Among 15 crystals of space group P-6m2 that contain silver, the workflow seeks one with a volume per atom within 0.60 Å³ of 14.25 Å³, calculating the volume per atom with r2SCAN in VASP for one candidate at a time. Candidates and their known mean atomic mass:

```
candidate,mean atomic mass (u)
Ag2SnPbO4,76
InAg3Au3Sn,144
CuAg2Sn,99
Ag2SiPbO4,64
Ag2AuSn,133
Ag2GePbO4,70
Ag3Ru7,103
Al2NiAg,55
Ag3Pd3Sn2,110
CdAgHCO3,40
AgAu2Sn3,143
TiAl2Ag,52
InAg4Bi,126
Ba2AgAuBi2,166
InAgBi2,160
```

For crystals of space group P-6m2 that contain silver, the volume per atom is mostly larger where the mean atomic mass is higher, according to earlier results. The next candidate is chosen on this basis.

First, CdAgHCO3 is calculated. Its volume per atom is 12.14 Å³. To raise the result, Al2NiAg is tried, with a higher mean atomic mass of 55 u. It gives 14.29 Å³. The crystal therefore meets the target 14.25 Å³, which completes the search.